Biaxial strain in the (100) plane required for a target strain normal to the plane in TaInO4 (Cmmm)

For TaInO4 (Cmmm), the biaxial strain in the (100) plane that gives a strain normal to the plane of 0.83 % within 0.08 % is determined with PET-MAD-S 1.6, using UPET. Only the settings -2, -1, +1 and +2 % are available for runs.

A value of -0.78 % results from the initial run at +2 %. The value obtained so far is too low. Since a crystal that is stretched in a plane usually gets thinner across it, -1 % was run next, and 0.39 % was obtained. The last two runs, joined by a straight line, point to about -2.1 %. The nearest setting that can be used is -2 %, where 0.80 % is found. The result is close enough to 0.83 %, so the search is ended. In total, three runs were made.